Using GPAW 26.7.0 with revPBE, we calculate the band gap of 11 crystals that contain gallium one by one until one comes to 1.31 eV, within 0.08 eV.

Earlier calculations already provide the mean nearest-neighbour distance for every candidate, listed here.

```
candidate             mean nearest-neighbour distance (Å)
AlGa2B3P3N3 (P31m)                                  1.792
Al2GaB3P3N3 (P31m)                                  1.789
YAl2GaO6 (R3)                                       1.974
AlGaInP3 (Imm2)                                     2.441
ScGaN2 (P-4m2)                                      2.054
Al2Ga6As7P (Cm)                                     2.481
ScGaAu (P6_3mc)                                     2.727
Ga3AlN4 (P3m1)                                      1.965
GaAlP2 (P3m1)                                       2.403
Ga2Pt (antifluorite)                                2.617
GaAlSb2 (R3m)                                       2.709
```

Earlier results for crystals that contain gallium show that those with a larger mean nearest-neighbour distance mostly have a smaller band gap. This guides the choice of candidates.

1. We begin with Ga3AlN4, which gives 1.97 eV.
2. To bring the value down, the next candidate has a larger mean nearest-neighbour distance. This is ScGaN2 at 2.054 Å, giving 1.79 eV.
3. Linear estimate from the last two results: a mean nearest-neighbour distance of about 2.291 Å. The nearest remaining candidate, GaAlP2 at 2.403 Å, gives 1.52 eV.
4. A linear estimate from the last two results gives a mean nearest-neighbour distance of about 2.674 Å. The closest remaining candidate is GaAlSb2, at 2.709 Å, which yields 0.16 eV.
5. A straight line through the last two results puts the target at a mean nearest-neighbour distance of about 2.450 Å. Of the remaining candidates, AlGaInP3 comes nearest (2.441 Å), and it gives 1.34 eV.

This is within the tolerance, so this crystal is the one sought.